The aim is to find the strain along [001] under uniaxial stress at which YAlGa2N4 (I-4) has a volume per atom of 12.644 Å³, to within 0.004 Å³. Each run uses r2SCAN in VASP 6.6.1. Runs can be performed at -1.6, -0.8, 0, +0.8 and +1.6 % and at no other settings.

Starting at 0 %, the calculation returns 12.621 Å³. So far the result is too low. It is known that stretching a crystal usually gives it more volume. The search therefore moves to +1.6 %, which gives 12.663 Å³. By a linear estimate from the two most recent runs, the target lies at about +0.88 %. At +0.8 %, the nearest available setting, the result is 12.642 Å³. This is within the tolerance, and the search ends.